# Choice of the biaxial strain in the (110) plane for a wanted density of states near the Fermi level in Ir (fcc)

The density of states near the Fermi level of Ir (fcc) is to be brought to 0.863 states/eV per atom, within 0.006 states/eV per atom. The required biaxial strain in the (110) plane is found by runs with MS2, done in VASP 6.6.1. Runs are possible only at -3, -1.5, 0, +1.5 and +3 %.

First, −3 % is tried. It gives 0.835 states/eV per atom. Too low a value was returned by the first run. That run had been made at an extreme setting. For this reason the remaining candidates all lie on one side, and −1.5 % is taken next. The result is 0.845 states/eV per atom. From a linear estimate, the target is expected near +1.2 %. So +1.5 % is used, as the closest setting. The result is 0.912 states/eV per atom. The last two runs are joined by a straight line. It meets the target at about −0.7 %. At 0 %, the nearest setting, 0.873 states/eV per atom is found. Between −1.5 % and 0 %, no further settings are available. The target of 0.863 states/eV per atom falls between their results, but neither is within the tolerance. The closer value, 0.873 states/eV per atom, is given by 0 %. By a straight line between the two results, the target would be reached at about −0.5 %.